This search looks for the shear strain between [1-100] and [0001] at which the mean nearest-neighbour distance of ScCo3P2 (P6/mmm) hits 2.351 Å to within 0.001 Å, using PBE as implemented in VASP. Runs are possible only at 0, +1.2, +2.4 and +3.6 %.

We start at +2.4 % and get 2.334 Å. Below target. To learn which way the value moves, we run at +3.6 % as well and obtain 2.325 Å. From the last two runs, a straight line predicts the target at roughly +0.1 %. The nearest setting on offer is 0 %. It yields 2.351 Å. This is within the tolerance, and the search is complete after three runs.